The question is at which share of Cl replaced by Br the mean nearest-neighbour distance of ZrHfCl8 (P2) reaches 2.531 Å, within 0.007 Å. Calculations with PBE+D3(BJ) in VASP are used to answer it. The accessible settings are limited to 0, 37.5, 50, 87.5 and 100 %.

Starting at 100 %, the calculation returns 2.544 Å. The first run used an extreme setting, and its value was too high. Only settings on one side therefore remain. The next run uses 50 %. It gives 2.465 Å. A linear estimate based on the two most recent runs gives about 92 %. The nearest setting available is 87.5 %, and the result there is 2.527 Å. This result is within the tolerance. No further run is needed.